Share of Sr replaced by Mg required for a given density of SrO (rock salt)

Calculations with PBEsol in VASP 6.6.1 are used to find the share of Sr replaced by Mg that gives SrO (rock salt) a density of 3.9 g/cm³, with a tolerance of 0.1 g/cm³. Runs are available at 0, 25, 50 and 75 % and at no intermediate or further settings.

The first calculation is done at 50 % and gives 4.3 g/cm³. Because the value is too high and one point does not give the direction, the next run is at 0 %. The result is 5.1 g/cm³. A straight line through the last two runs reaches the target at about 75 %. The nearest available setting is 75 %, which gives 3.9 g/cm³. This meets the target within the tolerance. The search stops here, with three runs made in total.